We search for the pressure that brings the density of Cs2NaLaCl6 (P4/mmm) to 3.52 g/cm³ ± 0.04 g/cm³. All runs use MACE-MPA-0 in MACE. The choice of setting is limited to 0, 2, 4, 6 and 8 GPa.

The first run, at 0 GPa, gives 3.01 g/cm³.

The current result is too low. It is known that pressure raises the density. This points to 2 GPa, which gives 3.30 g/cm³.

From a straight line through the last two points, the target lies at about 3.5 GPa. The run at 4 GPa gives 3.52 g/cm³.

This lies within the tolerance. The search stops here, after three runs.